The question is which of these 12 crystals that contain cadmium has an effective hole mass of 0.601 mₑ, within 0.020 mₑ. The effective hole mass is calculated with r2SCAN+D3(BJ) in VASP, one candidate at a time. Here is the band gap of each candidate, taken from earlier calculations:

```json
[
  {"candidate": "Cd5PbSe3S3", "structure": "P3m1", "band gap (eV)": 1.37},
  {"candidate": "CdI2", "structure": "P6_3mc", "band gap (eV)": 2.65},
  {"candidate": "ZnCdSn2O4", "structure": "Imm2", "band gap (eV)": 0.99},
  {"candidate": "CdPbTe2", "structure": "R3m", "band gap (eV)": 0.74},
  {"candidate": "Cd2TeS", "structure": "P-4m2", "band gap (eV)": 0.95},
  {"candidate": "Cd2SO4", "structure": "P2/c", "band gap (eV)": 2.05},
  {"candidate": "CdSnO2", "structure": "P4mm", "band gap (eV)": 0.62},
  {"candidate": "K2CdBr2F2", "structure": "P4/mmm", "band gap (eV)": 3.60},
  {"candidate": "Rb2CdCl2F2", "structure": "P4/mmm", "band gap (eV)": 4.08},
  {"candidate": "CdSnO2", "structure": "P4/nmm", "band gap (eV)": 1.04},
  {"candidate": "RbCdCl3", "structure": "cubic perovskite", "band gap (eV)": 2.54},
  {"candidate": "MgCd5Se3S3", "structure": "P3m1", "band gap (eV)": 1.42}
]
```

In earlier results for crystals that contain cadmium, the band gap and the effective hole mass mostly rise together. A larger band gap therefore points to a larger effective hole mass, and that guides the choice.

For Cd2TeS, the first candidate, the result is 0.249 mₑ. To bring the value up, the next candidate has a larger band gap: CdI2 (2.65 eV). The result is 0.744 mₑ. Linearly, the last two results point to a band gap near 2.16 eV. The next candidate is Cd2SO4, whose band gap of 2.05 eV is nearest, and it gives 0.545 mₑ. Drawing a straight line through the last two results gives a band gap of roughly 2.22 eV. The closest remaining match is RbCdCl3 at 2.54 eV, with a result of 0.597 mₑ. The value is acceptably close to 0.601 mₑ, which makes this crystal the answer.